## Finding the biaxial strain in its plane that sets the ionisation energy of Bi2Sb4Te9 (single layer)

The task is to find the biaxial strain in its plane at which Bi2Sb4Te9 (single layer) has an ionisation energy of 4.99 eV, within 0.01 eV. Each trial is a PBE calculation in GPAW 26.7.0 with local orbitals. It should be borne in mind that the computations are limited to -2, -1, 0, +1 and +2 %.

A first calculation at 0 % yields 4.92 eV.

Too low so far. To learn which way the value moves, we add a run at -2 %, which yields 4.79 eV.

A straight line through the last two runs reaches the target at about +1.1 %. The nearest available setting is +1 %, which gives 4.99 eV.

This meets the target of 4.99 eV within the tolerance, and the search ends after three runs.